A maximum zone-centre phonon frequency without LO shift of 685.8 cm⁻¹, within 20.0 cm⁻¹, is the target for a search among 12 crystals that contain fluorine. The calculations use PBE in Quantum ESPRESSO, one candidate after another.

The mean nearest-neighbour distance of each candidate is known from earlier calculations and is listed below.

| candidate | mean nearest-neighbour distance (Å) |
|---|---|
| Cs2BrF (P4/mmm) | 3.455 |
| RbF (P6_3/mmc) | 2.773 |
| LiAgF2 (P3m1) | 1.955 |
| KAlF4 (I-4m2) | 1.897 |
| Cs2PbF6 (Fm-3m) | 2.385 |
| AgBF4 (Cmcm) | 1.606 |
| CaClF (P4/nmm) | 2.573 |
| KAgSnF6 (F-43m) | 2.179 |
| Cs2HF (R-3m) | 3.103 |
| NaScF4 (R-3m) | 2.148 |
| CaPbF4 (P4/mmm) | 2.452 |
| AlF3 (R-3c) | 1.826 |

For crystals that contain fluorine, earlier results link a larger mean nearest-neighbour distance to a lower maximum zone-centre phonon frequency without LO shift in most cases. The choice of the next candidate follows this trend.

First comes KAgSnF6. Its maximum zone-centre phonon frequency without LO shift is 519.7 cm⁻¹.

Too low, so the search moves to a smaller mean nearest-neighbour distance. The choice is AlF3, with 1.826 Å, which gives 684.9 cm⁻¹.

Its result meets the target of 685.8 cm⁻¹ within the tolerance, and the search among the crystals ends.